# Biaxial strain in the (10-10) plane needed for a chosen mean nearest-neighbour distance in AlIn3O6 (R3)

At which biaxial strain in the (10-10) plane does the mean nearest-neighbour distance of AlIn3O6 (R3) reach 1.976 Å, within 0.002 Å? Calculations with PET-OMAD-S in UPET are used to find out. The available settings are limited to -3, -2, -1 and 0 %.

At -3 %, the first result is 1.968 Å.

The current value is too low. It is known that stretching a crystal usually moves its atoms apart, so -2 % is the sensible next setting. It gives 1.977 Å.

That is within tolerance of the target, so the search stops here after two runs.

By interpolation, the setting for exactly 1.976 Å would be about -2.11 %.